The target is a minimum direct gap of 9.867 eV, within 0.200 eV, among 8 crystals of space group Pnma. We evaluate the candidates singly with HSEsol in VASP 6.6.1. The structures come from a prior relaxation with PBEsol. The known mean atomic mass of all candidates appears in the table below.

```
candidate	mean atomic mass (u)
TiO2	26.6
BaH2	46.4
AlInTe2	99.3
LiHgPO4	43.2
SrZrO3	45.4
Sr2Si	67.8
HfSnS3	78.7
CaF2	26.0
```

Among crystals of space group Pnma, a higher mean atomic mass mostly goes with a smaller minimum direct gap, according to earlier results. The search uses this to pick the next candidate.

1. We begin with HfSnS3, which gives 1.429 eV.
2. Since the value lies below the target, we choose a lower mean atomic mass and calculate CaF2 (26.0 u), which gives 9.894 eV.

This crystal meets 9.867 eV, and the search concludes.